The question is at which biaxial strain in its plane the effective hole mass of Ge4Te2SeS (single layer) reaches 0.266 mₑ, within 0.009 mₑ. I answered it with PBE calculations in CP2K 2026.2. I took the crystal structures from an earlier relaxation with rev-vdW-DF2 and did not relax them again. Runs are only possible at 0, +1, +2 and +3 %, so I'll stick to those.

First I tried 0 %. That gives 0.162 mₑ. A run at one limit of the range gave a value that is too low. The search can only move inward from there. Next comes +2 %, with a result of 0.260 mₑ. That falls inside the tolerance, and the search took two runs in total.